The aim was to identify the pressure at which Cd3Te2S (Cm) has a mean nearest-neighbour distance of 2.675 Å, within 0.002 Å. To this end, PBE calculations were carried out with Quantum ESPRESSO 7.5. No runs are possible at settings other than 0, 0.5, 1 and 2 GPa.

The first calculation, performed at 0 GPa, yielded 2.694 Å. The value obtained so far was too high. Since pressure usually brings the atoms closer together, the search moved to 1 GPa, which gave 2.674 Å. The deviation from the target of 2.675 Å is smaller than the tolerance, and the search was stopped at this point.